Task: find the biaxial strain in the (001) plane at which the mean nearest-neighbour distance of Ti2W2Te6SeS (Pm) reaches 2.619 Å, within 0.001 Å. Each trial is a rev-vdW-DF2 calculation in VASP 6.6.1. Runs can only be set up at the following settings: -0.75, 0, +0.75 and +1.5 %.

A first calculation at 0 % yields 2.615 Å. So far the result is too low, and it is known that stretching a crystal usually moves its atoms apart. The search therefore continues with +1.5 % and obtains 2.625 Å. Taking a straight line through the last two points, the target falls at about +0.60 %. Running at the nearest setting, +0.75 %, gives 2.619 Å. Since this is within the tolerance, no further runs are needed. In total the search took three runs.